This section determines the biaxial strain in the (001) plane that gives In5BiSb4 (Imm2) a density of 6.06 g/cm³, within 0.01 g/cm³, from PBEsol calculations in VASP. The available settings are limited to -1.5, -0.75, 0, +0.75 and +1.5 %.

A first run at 0 % gives a value of 5.97 g/cm³. We know that stretching a crystal usually lowers its density. As the present value is too low, the search continues with -0.75 % and obtains 6.01 g/cm³.

A linear estimate from the last two runs places the target near -1.69 %. We run the closest available setting, -1.5 %, and obtain 6.06 g/cm³. The result meets the target of 6.06 g/cm³ within the tolerance, so the search stops after three runs.